# TiWO5 (I4mm): finding the pressure that gives a chosen band gap

This section determines the pressure at which TiWO5 (I4mm) attains a band gap of 1.94 eV, with a tolerance of 0.02 eV. All runs use HSE06 in VASP. The crystal structures had been relaxed beforehand with a different method, PBE. Only the settings 0, 5, 10 and 20 GPa can be computed.

The first run, at 0 GPa, gives 1.88 eV. With the first run at the edge of the range and its value too low, one side of the range is closed. The next run is at 10 GPa. Its value is 2.10 eV. A linear estimate from the last two runs puts the target near 2.7 GPa. We run at 5 GPa, the closest available setting, and obtain 1.99 eV. The settings 0 GPa and 5 GPa are neighbours in the list of those available. The target of 1.94 eV lies between their results. Neither result falls within the tolerance. The closer of the two is 5 GPa, with 1.99 eV. A straight line between the two results reaches the target at about 2.7 GPa.

For reference, the next table records every run in this section. The rows follow the order in which the runs were made.

| pressure (GPa) | band gap (eV) |
|---|---|
| 0 | 1.88 |
| 10 | 2.10 |
| 5 | 1.99 |